The aim was to find which of 12 crystals with the Heusler structure had a Fermi velocity of 3.23 ×10⁵ m/s, within 0.20 ×10⁵ m/s. The Fermi velocity was calculated with SCAN in GPAW, one candidate at a time. Structural relaxation had been carried out earlier with a different method, PBEsol.

The table below gave the known mean atomic mass of each candidate.

| candidate | mean atomic mass (u) |
|---|---|
| YInAg2 | 104.87 |
| LuInPd2 | 125.66 |
| TiNbMo2 | 83.17 |
| Ti2AlMo | 54.67 |
| ScInAg2 | 93.88 |
| YInAu2 | 149.42 |
| ScGaPd2 | 81.88 |
| Ti2NiMo | 62.59 |
| ScInPd2 | 93.15 |
| LiPd2Bi | 107.19 |
| Ti2PtMo | 96.69 |
| YInCu2 | 82.70 |

Among crystals with the Heusler structure, a higher mean atomic mass had mostly gone with a higher Fermi velocity in earlier results, and the candidates were chosen accordingly. Calculation began with LuInPd2, whose Fermi velocity came out at 7.92 ×10⁵ m/s. The value lay above the target. Ti2NiMo, with a lower mean atomic mass of 62.59 u, was calculated next and gave 3.56 ×10⁵ m/s. A linear estimate from the last two results placed the target near a mean atomic mass of 57.82 u. The closest remaining candidate was Ti2AlMo, at 54.67 u, which gave 3.28 ×10⁵ m/s. The result matched the target of 3.23 ×10⁵ m/s within the tolerance, so this crystal was the one sought.